Task: determine the share of In replaced by Al for which the band gap of GaInAs2 (Cm) equals 0.515 eV to within 0.060 eV, using r2SCAN calculations in VASP. Restrict the search to 0, 33.3, 66.7 and 100 %, since these are the only settings at which runs can be carried out.

The first run, at 66.7 %, gives 0.987 eV.

The result is too high. To find the direction a second run is needed: at 100 % it gives 1.443 eV.

A straight line through the two latest results meets the target near 32 %, so the next run is at 33.3 %: 0.492 eV.

The result agrees with the target of 0.515 eV within the tolerance, so no further runs are needed.

The following table sets out each run in turn, in the order in which the calculations were made.

| share replaced (%) | band gap (eV) |
|---|---|
| 66.7 | 0.987 |
| 100 | 1.443 |
| 33.3 | 0.492 |